At which strain along the line at right angles to a shortest lattice vector under uniaxial stress does the film height of Zr2TiS6 (single layer) come to 2.992 Å, within 0.004 Å? Calculations with PET-OMAD-S in UPET 0.3.1 answer this. At present, the runs are limited to -2.4, -1.2, 0, +1.2 and +2.4 %.

A first calculation at 0 % yields 2.970 Å. One run cannot show the direction, and this one came out too low. The next run, at -2.4 %, gives 3.012 Å.

Following a straight line through the last two points, the target should be reached near -1.3 %. At -1.2 %, the closest available setting, the result is 2.990 Å. This is within the tolerance, so the search ends here.